Using LAK in VASP, we calculate the band gap of 14 crystals of space group Pmm2 one by one until a value of 3.425 eV, within 0.100 eV, is found.

As a starting point, earlier calculations supply the formation energy of each candidate, summarised below.

| candidate | formation energy (eV/atom) |
|---|---|
| Sr2TiSnO6 | −3.018 |
| TaNb2VN4 | −1.247 |
| VWN2 | −0.746 |
| PtRu3 | 0.035 |
| GaIn3As2P2 | −0.455 |
| TiWC2 | −0.071 |
| KScHf2O6 | −3.471 |
| KScTi2O6 | −3.295 |
| IrRu3 | −0.060 |
| Si4Ge3Sn | 0.083 |
| NbVN2 | −1.132 |
| AlIn3As2P2 | −0.493 |
| Ba2TiSnO6 | −3.001 |
| BaSn2PbO6 | −2.138 |

To guide the choice, we rely on earlier results for crystals of space group Pmm2: in these, a higher formation energy is mostly found together with a smaller band gap. Our first calculation is for BaSn2PbO6, and the result is 1.863 eV. Since the value is too low, we choose KScHf2O6, which has a lower formation energy of −3.471 eV/atom. The calculation yields 4.178 eV. If the value changed linearly with the formation energy, the target would lie at about −3.037 eV/atom. Of the candidates still open, Sr2TiSnO6 (−3.018 eV/atom) is the closest, and it gives 2.586 eV. From a straight line through the two latest results, the target should be near a formation energy of −3.257 eV/atom. The nearest candidate left is KScTi2O6, at −3.295 eV/atom, with a result of 3.451 eV. The value for KScTi2O6, 3.451 eV, meets the target of 3.425 eV. In total, four runs were needed.